# Screening crystals that contain sulfur for a specified mean nearest-neighbour distance

Which of 11 crystals that contain sulfur has a mean nearest-neighbour distance of 2.71 Å, within 0.01 Å? The mean nearest-neighbour distance is calculated for one candidate at a time with LDA in VASP. The table below lists the mean atomic mass already known for each candidate.

```
candidate             mean atomic mass (u)
InCuSeS (I2_12_12_1)                    72
ZrTiS4 (I-4m2)                          45
Ge3TeS2 (I4/mmm)                        68
ZrHfS4 (P-4m2)                          66
SnSeS (P6_3mc)                          77
NaBiSeS (I4_1md)                        86
SrNbSbS6 (P312)                         55
In2CuAsS2 (I-4m2)                       72
Ge2Sn2SeS (P4mm)                        82
Ba2ScSbS6 (Fm-3m)                       63
Al2CdS4 (I-4)                           42
```

In earlier results for crystals that contain sulfur, the mean nearest-neighbour distance is mostly larger when the mean atomic mass is higher. This is used to choose the next candidate.

The search starts with ZrTiS4, which gives 2.41 Å. This is too low, so the next candidate has a higher mean atomic mass: InCuSeS, with 72 u. It gives 2.34 Å. Against expectation, InCuSeS moved the result away from the target. The mean atomic mass is a rough guide only. To bring the value up, Ge2Sn2SeS is taken next, with a higher mean atomic mass of 82 u. It gives 2.71 Å. The target value 2.71 Å is met by this crystal, and the search stops.